The question is which of 9 crystals of space group C2/m reaches a band gap of 2.3 eV, with a tolerance of 0.2 eV. PBE0@PBE calculations in GPAW test one candidate at a time. Geometries come from a prior relaxation with PBEsol. Each candidate comes with a known mean atomic mass:

<table>
<tr><th>candidate</th><th>mean atomic mass (u)</th></tr>
<tr><td>LiAg7O4</td><td>68.8</td></tr>
<tr><td>ZnSnO3</td><td>46.4</td></tr>
<tr><td>Al2O3</td><td>20.4</td></tr>
<tr><td>Sr2ZrSnO6</td><td>48.1</td></tr>
<tr><td>TaAlO4</td><td>45.3</td></tr>
<tr><td>Sr2CdTeO6</td><td>51.1</td></tr>
<tr><td>Y2Ge2O7</td><td>39.6</td></tr>
<tr><td>YTlTeS</td><td>113.2</td></tr>
<tr><td>Zn2Sn3O8</td><td>47.3</td></tr>
</table>

Within crystals of space group C2/m, mean atomic mass and band gap mostly move in opposite directions in earlier results, with a higher mean atomic mass giving a smaller band gap. This guides which candidate comes next.

Sr2CdTeO6 comes first. Its band gap is 4.0 eV. That lies above the target. Choosing a higher mean atomic mass leads to LiAg7O4, at 68.8 u, which gives 2.2 eV. Its result matches the target of 2.3 eV within the tolerance, and the search stops after two runs.